At which pressure does the density of NbC (rock salt) come to 7.78 g/cm³? The tolerance is 0.02 g/cm³. To answer this, I ran r2SCAN calculations in the unnamed plane-wave code. Results can be computed for -2, -1, 0, 1.8, 4.2, 9, 18, 30, 45 and 60 GPa, but not for any other setting.

The first run, at 0 GPa, gives 7.74 g/cm³. So far the result is too low. Since pressure raises the density, the next setting should be 30 GPa. The run with 30 GPa gives 8.40 g/cm³. The last two runs define a straight line. This line reaches the target at roughly 1.8 GPa. The run at the nearest setting, 1.8 GPa, gives 7.78 g/cm³. The result matches 7.78 g/cm³ within the tolerance. So the search stops after three runs.

Here are all the runs in the order they were carried out.

| pressure (GPa) | density (g/cm³) |
|---|---|
| 0 | 7.74 |
| 30 | 8.40 |
| 1.8 | 7.78 |